### Selecting one of the crystals that contain hafnium by its longitudinal speed of sound

A longitudinal speed of sound of 4.93 km/s, within 0.08 km/s, is sought among 11 crystals that contain hafnium. Candidates are calculated one after another with PET-OMat-S in UPET. The table below gives the known mean atomic mass of every candidate.

| candidate | structure | mean atomic mass (u) |
|---|---|---|
| HfTiN2 | P-3m1 | 63.59 |
| HfMn3Fe3SiGe5 | P2 | 69.39 |
| ZrHfSn | P-62m | 129.47 |
| HfVSi | half-Heusler | 85.84 |
| HfAl | P4/mmm | 102.74 |
| ZrHf2NiSi4 | Pm | 77.40 |
| HfP | rock salt | 104.73 |
| ZrHfSiGe | P2_1/m | 92.61 |
| Zr2HfTaNb2N6 | P3m1 | 67.65 |
| HfWSi4 | Amm2 | 79.11 |
| Hf3Sn3N8 | R3 | 71.69 |

The search was guided by earlier results for crystals that contain hafnium. In these, the longitudinal speed of sound is mostly lower where the mean atomic mass is higher. Zr2HfTaNb2N6 is calculated first. Its longitudinal speed of sound comes out as 6.44 km/s. The result is too high. The next crystal, HfP, has a higher mean atomic mass of 104.73 u. It yields 4.96 km/s. This crystal is the one sought. The search needed two runs in total.